**Band gap of crystals of four elements: search for a target value**

The band gap was to come to 4.3 eV, within 0.2 eV, for one of 9 crystals of four elements. The candidates were calculated singly with revPBE in GPAW. Relaxation of the structures had been done with LDA, ahead of the calculations listed here. The mean atomic mass of each candidate was already known and is listed below.

```
candidate   structure  mean atomic mass (u)
MgZn2CdO4      P4/mmm                 41.43
CoNiOsSi6        Imm2                 52.93
Y3Al2In3N8         Cm                 48.57
Y6SiPbC2       P4/mmm                 79.27
K5AuAsP        P6_3mc                 62.29
Y6InPbC2       P4/mmm                 87.95
Ca2TaAlO6        I4/m                 38.41
SrCaHf2O6        Imm2                 58.07
Y6AlPbC2       P4/mmm                 79.16
```

Earlier results for crystals of four elements showed that those with a higher mean atomic mass mostly had a smaller band gap. This guided the choice of candidates.

The first candidate was Y6InPbC2, with a band gap of 0.0 eV.

The value was below the target. A lower mean atomic mass was needed, and Y3Al2In3N8, at 48.57 u, gave 1.6 eV.

The result was too low. Next came Ca2TaAlO6, with a lower mean atomic mass of 38.41 u, which gave 4.2 eV.

The crystal sought had been found, after three runs.